# Determination of the pressure that sets the mean nearest-neighbour distance of SrZrO3 (cubic perovskite)

To find the pressure giving SrZrO3 (cubic perovskite) a mean nearest-neighbour distance of 2.2233 Å (tolerance 0.0010 Å), a series of PBEsol calculations was run in Quantum ESPRESSO. Only the settings 0, 1.5, 3 and 6 GPa can be run.

At 6 GPa, the calculated value is 2.2112 Å.

Pressure usually brings the atoms closer together, and the value so far is too low. The next run accordingly uses 3 GPa and yields 2.2232 Å.

This is within the tolerance, and the search ends.